Among 11 crystals of three elements, we search for one with a formation energy of -1.65 eV/atom, within 0.08 eV/atom, calculating each candidate in turn with PBEsol in VASP 6.6.1. Each candidate's mean nearest-neighbour distance comes from earlier calculations and appears in the table below.

\begin{tabular}{lr}
\hline
candidate & mean nearest-neighbour distance (Å) \\
\hline
Mg2Sn3O5 (R3m) & 2.0941 \\
KNaF2 (R-3m) & 2.4399 \\
AlW2N3 (Immm) & 2.0290 \\
InSbS2 (P-6m2) & 2.6889 \\
Ga4InSb5 (I-4) & 2.6665 \\
V2CdO6 (C2/m) & 1.7840 \\
Pb2OF5 (C2/m) & 2.1134 \\
Zr4VC5 (R-3m) & 2.2710 \\
AgAsSe2 (R3m) & 2.7238 \\
Hf3V2N5 (Immm) & 2.1274 \\
Zr3CN (R3m) & 2.2620 \\
\hline
\end{tabular}

Earlier results for crystals of three elements show that those with a larger mean nearest-neighbour distance mostly have a higher formation energy as well. This trend guides the choice of candidates. InSbS2 goes first, with a formation energy of -0.05 eV/atom. To bring the value down, we try Hf3V2N5, with a mean nearest-neighbour distance of 2.1274 Å, which is smaller. It returns -1.62 eV/atom. With that, the search finds its crystal and ends.